### Locating a chosen density among crystals of two elements

The search concerns 9 crystals of two elements, and the goal is a density of 5.968 g/cm³, within 0.300 g/cm³. With PBEsol in VASP 6.6.1, the candidates are calculated one at a time. Already available for all candidates is the mean atomic mass, listed in the following table.

```
candidate   structure  mean atomic mass (u)
Fe5Co           P-62m                    56
IrMo             Pmma                   144
SrAg3      Cu3Au type                   103
AlRu5           P-62m                    89
Cr2Al          I4/mmm                    44
Fe3Ni            Cmmm                    57
BN            WC type                    12
NiRh2            Immm                    88
GaSe         P6_3/mmc                    74
```

For crystals of two elements, earlier results link a higher mean atomic mass to a higher density in most cases. The choice of the next candidate follows this rule.

Calculated first, Fe5Co has a density of 9.556 g/cm³. Since the value exceeds the target, the search moves to BN, whose mean atomic mass of 12 u is lower. Its result is 3.555 g/cm³. A straight line through the last two results puts the target at a mean atomic mass of about 30 u. Of the crystals left, Cr2Al comes nearest, at 44 u, and gives 5.944 g/cm³. Since this falls within the tolerance, the search is complete and this crystal is the answer.